The question is which biaxial strain in the (111) plane brings the in-plane stress of RuGe (P2_13) to -3.5 GPa, within 0.4 GPa. Calculations with SevenNet-0 in SevenNet answer it. Runs are possible only at -2, -1, +1 and +2 %.

The first run, at +1 %, gives 1.7 GPa.

So far the result is too high. Since more stretching needs more tensile stress, the next setting is -1 %. It gave -1.5 GPa.

A straight line through the last two runs reaches the target near -2.2 %. The nearest available setting is -2 %. It gives -3.3 GPa.

This matches the target within the tolerance. The search ends here.